Search among 10 crystals of space group I-42d that contain phosphorus for a Debye temperature of 486.05 K, tolerance 20.00 K. Method: PET-OMAD-S in UPET, one candidate per run. The candidates and their volume per atom, as found in earlier calculations, are as follows.

```
candidate  volume per atom (Å³)
Si2BP                     15.04
ZnSnP2                    22.28
BeSnP2                    19.52
ZnGeP2                    19.70
ZnSiP2                    18.72
MgGeP2                    21.94
LiPN2                      9.34
In2AsP                    26.77
Ga2AsP                    21.35
Al2AsP                    21.61
```

Earlier results for crystals of space group I-42d that contain phosphorus show that a larger volume per atom mostly goes with a lower Debye temperature. This guides the choice.

Al2AsP is calculated first and gives 423.85 K.

Too low, so we look for a smaller volume per atom. ZnGeP2 has 19.70 Å³. It gives 409.03 K.

ZnGeP2 breaks the rule of thumb. Its result is further from the target, so the volume per atom alone is not enough. The search continues. To bring the value up, the next candidate should have a smaller volume per atom. The choice is ZnSiP2, at 18.72 Å³, which gives 487.57 K.

This is the crystal in question, and the search is done.